Using PET-OMat-S in UPET 0.3.1, we search for the pressure that gives Sr2ZrNbO6 (P4/mmm) a density of 5.51 g/cm³, within a tolerance of 0.02 g/cm³. Calculations can be done at 0, 5, 10 and 15 GPa and at no other settings.

At 0 GPa, the first result is 5.35 g/cm³. So far the result is too low. We know that pressure raises the density. That points us to 10 GPa, and this run gives 5.66 g/cm³. The last two runs, joined by a straight line, point to roughly 5.2 GPa. We take 5 GPa, the nearest option, which gives 5.51 g/cm³. This lands close enough to 5.51 g/cm³, and we stop.